Question: at which pressure does the lattice parameter c of CoRuSi2 (P4mm) reach 5.16 Å, within 0.01 Å? Answered with PBEsol calculations in VASP 6.6.1. Runs are limited to 0, 3, 6, 9 and 12 GPa.

First run at 6 GPa: 5.12 Å. The value so far is too low. Since pressure usually shortens the lattice parameters, the next setting is 0 GPa, which gives 5.16 Å. This is within the tolerance, so the search ends.